Task: determine the biaxial strain in the (100) plane for which the strain normal to the plane of Pb2TeS (Pmm2) equals −1.06 % to within 0.20 %, using r2SCAN calculations in VASP 6.6.1. Restrict the search to -3, -1.5, +1.5 and +3 %, since these are the only settings at which runs can be carried out.

Run 1 at −3 %: 2.56 %. At present the value is too high. It is known that a crystal that is stretched in a plane usually gets thinner across it, so the search moves to −1.5 %. This gives 1.18 %. A straight line through the last two runs reaches the target at about +0.9 %. The nearest available setting is +1.5 %, which gives −1.01 %. This is within the tolerance of the target, so the search ends here.

The following table sets out each run in turn, in the order in which the calculations were made.

| strain (%) | normal strain (%) |
|---|---|
| −3 | 2.56 |
| −1.5 | 1.18 |
| 1.5 | −1.01 |